Target: a mean nearest-neighbour distance of 2.7472 Å for MoTe2 (single layer), within 0.0020 Å. Calculations with PBE in the unnamed plane-wave code search over biaxial strain in its plane. Runs can be made at 0, +1.5, +3 and +6 % and at no other settings.

Starting at +1.5 % gives 2.7548 Å. The value so far is too high. Since stretching a crystal usually moves its atoms apart, the next run uses 0 %, which gives 2.7471 Å. That is close enough to 2.7472 Å, within tolerance, so no further run is made.